Which of 12 crystals of space group Pm that contain sulfur has a Young's modulus of 34.98 GPa, within 1.00 GPa? The Young's modulus is calculated for one candidate at a time with PBE in VASP 6.6.1.

For each candidate, the mean nearest-neighbour distance is already known from previous calculations. The table below shows these values.

| candidate | mean nearest-neighbour distance (Å) |
|---|---|
| Cd4TeSeS2 | 2.6210 |
| MgCdHg2Te3S | 2.6980 |
| Zn2Hg2SeS3 | 2.4513 |
| Mg2Hg2TeSe2S | 2.6065 |
| Cd4Te2SeS | 2.6764 |
| Zn2Cd2SeS3 | 2.4439 |
| Mg2ZnCdS4 | 2.4243 |
| BaTiSO2 | 2.1193 |
| Zn3CdSe2S2 | 2.4326 |
| SrPbS2O6 | 1.7685 |
| Ga4TeSeS2 | 2.4099 |
| BeCd2HgS4 | 2.3444 |

Among crystals of space group Pm that contain sulfur, a larger mean nearest-neighbour distance has in earlier results mostly gone together with a lower Young's modulus. The search draws on this tendency.

Starting with Zn2Hg2SeS3, we obtain 51.33 GPa. The value lies above the target. A larger mean nearest-neighbour distance is called for, and MgCdHg2Te3S, at 2.6980 Å, gives 35.13 GPa. With this result the target is met within the tolerance. This crystal is the answer, and the search took two runs.